Which biaxial strain in the (110) plane gives Si (diamond) a Poisson's ratio of 0.211, to within 0.002? This is determined by calculations with PBEsol in Quantum ESPRESSO 7.5. Calculations are limited to 0, +0.75, +1.5 and +2.25 %.

Starting at 0 % gives 0.231.
The value from the first run, taken at a range limit, exceeds the target. The search continues on the one open side with +0.75 %, which gives 0.221.
From the last two runs, a linear estimate gives roughly +1.50 %. The closest setting that can be used is +1.5 %. It yields 0.211.
That meets the target of 0.211. Search complete.

The table lists every run above in the order of execution.

```
strain (%)  Poisson's ratio
0                     0.231
0.75                  0.221
1.5                   0.211
```